# Locating a required band gap among crystals of space group P-6m2

Calculations with r2SCAN+D3(BJ) in GPAW are used to find which of 10 crystals of space group P-6m2 has a band gap of 2.016 eV to within 0.080 eV, treating one candidate at a time. All calculations used structures that had previously been relaxed with r2SCAN. The candidates are listed below together with their mean atomic mass, which is known in advance.

```
candidate   mean atomic mass (u)
BaBi                       173.2
CdAgHCO3                    40.2
Ba2CuAuAs2                 114.2
Ag2SnPbO4                   75.7
SnPb                       163.0
BaSb                       129.5
KCdHCO3                     30.4
BaP                         84.2
Al2SbAs                     62.7
BaAs                       106.1
```

The choice of the next candidate is guided by earlier results for crystals of space group P-6m2, in which a higher mean atomic mass is mostly accompanied by a smaller band gap.

The search starts with Ag2SnPbO4, for which the calculation gives 0.429 eV. This is below the target, so a crystal with a lower mean atomic mass is taken next. The choice is KCdHCO3, whose mean atomic mass is 30.4 u, and it gives 1.991 eV. With this result inside the tolerance, the search identifies this crystal as the one sought.